This search finds the biaxial strain in the (001) plane that brings the volume per atom of ZrTiTa2Ir4Si4 (Pm) to 14.25 Å³, with a tolerance of 0.03 Å³. All runs were done with PET-OMAD-S in UPET. Only the settings -3, -2, -1 and 0 % can be used here, so any value in between has to be judged from these runs.

A first calculation at 0 % returns 14.76 Å³. At this point the result is too high. It is known that stretching a crystal usually gives it more volume. Following that, the next run uses −2 %, and the value there is 14.41 Å³. Fitting a straight line to the last two runs gives about −2.9 %. The nearest available setting, −3 %, yields 14.24 Å³. This is acceptably close to the target of 14.25 Å³, so the search is complete.